## Finding the strain along [010] under uniaxial stress that gives Ga2S3 (Cc) a chosen volume per atom

The task is to find the strain along [010] under uniaxial stress at which the volume per atom of Ga2S3 (Cc) reaches 22.17 Å³, within 0.01 Å³. We answer this with HSE06 calculations in the unnamed code. The workflow can run calculations only at -1.5, -1, -0.5 and 0 %.

The first run, at 0 %, gives 22.30 Å³. The current value is too high. Since stretching a crystal usually gives it more volume, the next setting has to lie on the side that corrects this, which is −1 %. It gives 22.17 Å³. With that, the target is reached within the tolerance and the workflow stops.